Calculations with r2SCAN in GPAW 26.7.0 were run on 15 crystals of four elements, one at a time, to find one whose density reached 6.734 g/cm³ within 0.200 g/cm³. Candidates, with their mean atomic mass already known:

| candidate | structure | mean atomic mass (u) |
|---|---|---|
| YMgScOs | F-43m | 87.10 |
| ZrHfSeO3 | Pmm2 | 66.11 |
| NaHf2BiO6 | Fm-3m | 68.49 |
| TaSi3Ge3C | P3m1 | 61.89 |
| SnBiSbTe4 | I-4m2 | 137.12 |
| Pb4TeSeS2 | Pmmm | 137.44 |
| MgSnPbS3 | P3m1 | 74.40 |
| Al3InSbP3 | Pmm2 | 51.31 |
| Ti4AlSi4Ge3 | C2 | 45.72 |
| TaNbSiC | R3m | 78.49 |
| K2PbPBr | Cmmm | 79.25 |
| Al4SbAs2P | I-42m | 51.31 |
| Hf2Ti3C2N3 | Imm2 | 56.66 |
| BaSc2B2O7 | R32 | 30.07 |
| Li2Zn2AsP | P-4m2 | 41.76 |

The next candidate was chosen using earlier results for crystals of four elements, in which a higher mean atomic mass mostly came with a higher density.

Started with Pb4TeSeS2, which gave 7.753 g/cm³. Since the value was too high, the next candidate needed a lower mean atomic mass. SnBiSbTe4, at 137.12 u, was run and gave 6.566 g/cm³. That matched the target of 6.734 g/cm³ within the tolerance, and the search among crystals stopped here.